There are 16 crystals that contain sulfur. We need one with a shear modulus of 19 GPa within 1 GPa. Each candidate is run separately with r2SCAN+D3(BJ) in VASP.

The table lists the volume per atom for each candidate, from earlier calculations.

\begin{tabular}{lrr}
\hline
candidate & structure & volume per atom (Å³) \\
\hline
ZrSeS & P-3m1 & 24.03 \\
InS & R-3m & 26.48 \\
In4TeSeS2 & P3m1 & 29.38 \\
Hg2SeS & P-4m2 & 27.43 \\
WS2 & R3m & 17.96 \\
TiS2 & Pa-3 & 17.72 \\
TiS2 & P6\_3/mmc & 19.24 \\
Mg2SeS & P-4m2 & 23.94 \\
Sr4Se3S & Pm-3m & 29.60 \\
SiGe3S8 & I-42m & 21.76 \\
SiS2 & CdI2 type & 18.05 \\
Zr3SiS8 & P-3m1 & 21.61 \\
PtS2 & CdI2 type & 18.50 \\
WSeS & Cm & 19.30 \\
AgCSN & P2\_1/m & 18.17 \\
Al4TeSe2S & P3m1 & 25.54 \\
\hline
\end{tabular}

Earlier results on crystals that contain sulfur are used here. In that group, the shear modulus is mostly lower where the volume per atom is larger.

Run 1 is SiS2. The shear modulus comes out at 34 GPa.

Above target. Next candidate: Mg2SeS, whose volume per atom is larger at 23.94 Å³. Result: 19 GPa.

The target was 19 GPa. This crystal meets it, so the search stops.